This entry records a search among 11 crystals that contain lithium for one with a band gap of 4.9 eV, to within 0.2 eV. Candidates are calculated one after another using PBEsol in VASP.

The candidates and their formation energy, as obtained in earlier calculations, are as follows.

| candidate | structure | formation energy (eV/atom) |
|---|---|---|
| LiGa2Cd | P2/m | -0.13 |
| NaLiTa2Se6 | Cmmm | -0.68 |
| LiClO3 | Pnma | -0.79 |
| Li3Nb2Ir3B | R3m | -0.14 |
| Li4SiO4 | P-1 | -2.45 |
| Li3TaNb2O9 | Cmmm | -2.57 |
| Li5AsO | F-43m | -0.85 |
| Li2MgC2O6 | R-3 | -2.04 |
| BaLi2GeSe4 | I-42m | -1.16 |
| Li2TaSe2 | P-4m2 | -0.45 |
| NaLiAl2S4 | C222_1 | -1.21 |

Previous results for crystals that contain lithium point to an opposing tendency, namely that a higher formation energy mostly accompanies a smaller band gap. This informs the choice.

First, LiGa2Cd was calculated, giving 0.0 eV. Too low. Following the rule of thumb, Li4SiO4 was chosen next for its lower formation energy of -2.45 eV/atom, and it gave 4.8 eV. The result for Li4SiO4, 4.8 eV, meets the target. It was found after two runs.